Target: an elastic constant C13 of 42 GPa, within 7 GPa. The candidates are 14 crystals that contain carbon. Their elastic constant C13 is calculated one by one with MACE-MPA-0 in MACE. Each candidate already has a calculated formation energy. The values are as follows.

```
candidate    structure  formation energy (eV/atom)
V4ZnPbC2         P-6m2                     -0.2649
Ge7Sn2C3          P3m1                      0.5049
TiVC              P3m1                     -0.5573
Nb5C2N3           R-3m                     -0.7995
VWCN              P3m1                     -0.3591
Ti5NbC3N3         P3m1                     -1.2716
Si5Ge2SnC4          R3                      0.2514
VWC2             P-3m1                     -0.1668
Ti2Si3C5           R3m                     -0.1659
ZrHf2TiC2N2     P4/mmm                     -1.4014
Si5GeSnC5         P3m1                      0.1539
HfWCN             P3m1                     -0.5440
HfTa3C2       P6_3/mmc                     -0.4782
TiNb2CN2        I4/mmm                     -1.0185
```

Among crystals that contain carbon, a higher formation energy mostly goes with a lower elastic constant C13. Earlier results show this. The choice of candidate follows from it.

A first calculation for Nb5C2N3 gives 267 GPa.

That is too high. The next candidate has a higher formation energy. It is Ge7Sn2C3, with a formation energy of 0.5049 eV/atom. It gives 43 GPa.

It matches the target of 42 GPa. The search stops after two runs.